For TlCl (rock salt), the biaxial strain in the (110) plane is sought at which the volume per atom equals 31.16 Å³ to within 0.06 Å³. The calculations employ PBEsol and were run in VASP. The runs are restricted to -2, -1, 0, +1 and +2 %, and no other settings are available.

The initial run was made at 0 % and produced 31.70 Å³. The value obtained so far is too high. Since stretching a crystal usually gives it more volume, the next run was made at −1 %, which gives 31.41 Å³. A straight line through the last two runs reaches the target at about −1.9 %. The nearest available setting is −2 %, which gave 31.12 Å³. The tolerance is met, and the search is accordingly closed.